For ZnCo2Si (P4/mmm), the question is which share of Zn replaced by Cd brings the mean nearest-neighbour distance to 2.40 Å, within 0.01 Å. Runs with r2SCAN in VASP 6.6.1 settle it. We are restricted to the settings 0, 33.3, 66.7 and 100 %, since these are the only ones for which calculations can be run.

The search starts at 100 %, where the calculation gives 2.43 Å. The first run used a setting at one end of the available range, and its value came out too high. Only the settings on one side of it therefore remain, and the next is 33.3 %, which gives 2.38 Å.

The last two runs, joined by a straight line, point to roughly 60 %. At 66.7 %, the nearest available setting, the result is 2.41 Å. That is within the tolerance, and the search stops here.